**Finding the biaxial strain in the (0001) plane that gives MoS2 (P6_3/mmc) a chosen effective hole mass**

This section looks for the biaxial strain in the (0001) plane that gives MoS2 (P6_3/mmc) an effective hole mass of 0.76 mₑ, allowing a tolerance of 0.01 mₑ. The calculations were carried out with PBE+D3(BJ) in VASP. For this part of the report, the only settings that could be modelled were -1, 0, +1 and +2 %.

The search began with a run at 0 %, giving 0.71 mₑ. This is too low, and one run does not show which way to go, so a second run was made at +2 %. It gives 0.63 mₑ. A linear estimate from the last two runs puts the target at roughly -1.3 %, so the next run was at -1 %, the closest setting available. It gives 0.76 mₑ. This is close enough to 0.76 mₑ to meet the tolerance, and so the search ended.